This part of the data set asks which of 12 crystals of three elements has a density of 10.1 g/cm³, within 0.1 g/cm³. The density is calculated for one candidate at a time with r2SCAN in VASP. Below, the candidates are listed with their mean atomic mass, which did not need to be calculated for the search.

```
candidate         structure  mean atomic mass (u)
Pt2SiAs2             I4/mmm                   114
In2BAs3                P3m1                    78
In4SbAs3                 Pm                   101
Al2BN3                 P3m1                    18
CaRh2P2              I4/mmm                    62
Cs3Sc2Br9          P6_3/mmc                    86
InB3As4               P-43m                    56
Mg3CdF8                Cmmm                    28
NiNF3      cubic perovskite                    26
RuSbS3     cubic perovskite                    64
GaInAs2               P-4m2                    84
Ga3AlN4                Cmm2                    37
```

Within crystals of three elements, previous results show a link between the two properties: a higher mean atomic mass mostly means a higher density. The next candidate is chosen with this in mind. For the first candidate, NiNF3, the calculation gives 4.1 g/cm³. That is below the target. The next candidate therefore has a higher mean atomic mass: Pt2SiAs2, at 114 u, which gives 10.0 g/cm³. This is the crystal that was looked for, found after two runs.